Substitution energy as a selection criterion for mercury-doped crystals

Candidates are drawn from 14 mercury-doped crystals, and for each in turn the substitution energy is calculated with r2SCAN in the unnamed plane-wave code. The aim is a value of 4.70 eV, within 0.20 eV.

Earlier calculations give the distance to the site's neighbours of every candidate, as set out in the following table.

```
candidate   crystal structure                      defect  mean distance to neighbours (Å)
CdTe                   P3_121  Hg-doped, cell of 24 atoms                             2.88
AlGa2InO6                  R3  Hg-doped, cell of 40 atoms                             2.23
Sr2InPd2                 C2/c  Hg-doped, cell of 30 atoms                             2.85
AlGa2N3                P6_3mc  Hg-doped, cell of 36 atoms                             2.21
Al2Ga4As5N                 Pm  Hg-doped, cell of 24 atoms                             2.55
ZnCN2                   I-42d  Hg-doped, cell of 48 atoms                             2.27
Mg2InPN4               Pmn2_1  Hg-doped, cell of 64 atoms                             2.32
InCuO2                   R-3m  Hg-doped, cell of 28 atoms                             2.38
GaCuSe2                 I-42d  Hg-doped, cell of 32 atoms                             2.62
ScGaCu2O4               P-3m1  Hg-doped, cell of 32 atoms                             2.28
InS                      Pnnm  Hg-doped, cell of 32 atoms                             2.69
AlGa2In3N6                 Cm  Hg-doped, cell of 36 atoms                             2.25
In3Sb2P                  P3m1  Hg-doped, cell of 24 atoms                             2.77
MnAlGe                 P4/nmm  Hg-doped, cell of 24 atoms                             2.77
```

In earlier results for mercury-doped crystals, those with a larger distance to the site's neighbours have mostly shown a lower substitution energy. The search makes use of this. The search begins with Hg-doped CdTe, which gives 0.74 eV. The result falls short of the target. The next candidate is therefore Hg-doped Al2Ga4As5N, whose distance to the site's neighbours is smaller at 2.55 Å, and it yields 1.95 eV. The value lies below the target, so Hg-doped ZnCN2, whose distance to the site's neighbours of 2.27 Å is smaller, is calculated next, giving 2.55 eV. With the result below the target, Hg-doped AlGa2N3 follows, having a distance to the site's neighbours of 2.21 Å, which is smaller. Its result is 5.56 eV. From the last two results, a linear estimate suggests a distance to the site's neighbours of about 2.23 Å. The remaining candidate nearest to this is Hg-doped AlGa2InO6 (2.23 Å), giving 9.62 eV. With Hg-doped AlGa2InO6, the search moves away from the target despite the rule of thumb, indicating that more than the distance to the site's neighbours matters. With the result above the target, Hg-doped AlGa2In3N6 follows, having a distance to the site's neighbours of 2.25 Å, which is larger. Its result is 4.65 eV. That result is within the tolerance, and this crystal is therefore the one sought.